Sought: the strain along [0001] under uniaxial stress that gives AlInCu2O4 (P-3m1) a band gap of 0.631 eV ± 0.005 eV. Method: PBE. Program: VASP. Calculations are available only at -1.5, -1, -0.5 and 0 %.

An initial calculation at 0 % gives 0.602 eV. The value from the first run, taken at the outermost setting, was too low. This left one side of the range open, and -1 % was tried next, with the result 0.666 eV.

A straight line through the last two results puts the target near -0.45 %. At -0.5 %, the nearest setting available, the value is 0.633 eV. This satisfies the tolerance for the target value 0.631 eV, and the search ends after three runs.

The table below gives every run in chronological order.

```
strain (%)  band gap (eV)
0                   0.602
-1                  0.666
-0.5                0.633
```